## Ca2SnTeO6 (C2/m): control of the minimum direct gap by variation of the biaxial strain in the (001) plane

The aim is to identify the biaxial strain in the (001) plane for which the minimum direct gap of Ca2SnTeO6 (C2/m) equals 1.92 eV to within 0.01 eV. This is addressed by calculations with GPAW 26.7.0 at the PBE level. Runs are possible at 0, +0.5, +1 and +1.5 % only, and no other settings were considered.

The search is started at +1.5 %, which yields 1.85 eV. A value that was too low was obtained at the extreme setting used first, so that only one side of the range was left to be searched. The calculation with +1 % gave 1.89 eV. A linear estimate from the last two runs places the target at about +0.62 %. The calculation is therefore performed at +0.5 %, the closest available setting, and yields 1.92 eV. The value of 1.92 eV at +0.5 % lies within the tolerance, so the search is concluded after three runs.